This entry tracks the search for the biaxial strain in the (0001) plane that brings the volume per atom of NaNO3 (R-3c) to 12.49 Å³, within 0.01 Å³, using PBEsol calculations in VASP 6.6.1. Runs exist for -0.75, 0, +0.75 and +1.5 % and for no other settings.

At 0 %, the first result is 12.41 Å³. The value so far is too low. Since stretching a crystal usually gives it more volume, the next setting to try is +0.75 %, which gives 12.49 Å³. That counts as a match for the target, and the search ends here after two runs.